On the choice of share of Al replaced by Pd that gives Al8Co (I4/mmm) a desired density

We ask what share of Al replaced by Pd brings the density of Al8Co (I4/mmm) to 6.808 g/cm³, allowing a deviation of 0.400 g/cm³. The answer is sought through calculations with HSE06 in the unnamed code. Only the settings 0, 37.5, 50, 75 and 100 % are open to calculation, which means that the value in question has to be located within this fixed set.

At 100 %, the starting point, the result is 11.365 g/cm³. The search began at an end of the available settings, where the result proved too high. With every remaining option on the opposite side, the natural next step was 50 %, and it produced 7.851 g/cm³. Drawing a straight line through the last two points, one expects the target near 35 %. The run at 37.5 %, the nearest setting to this, yields 6.753 g/cm³. This lies within the tolerance, and the search ends here.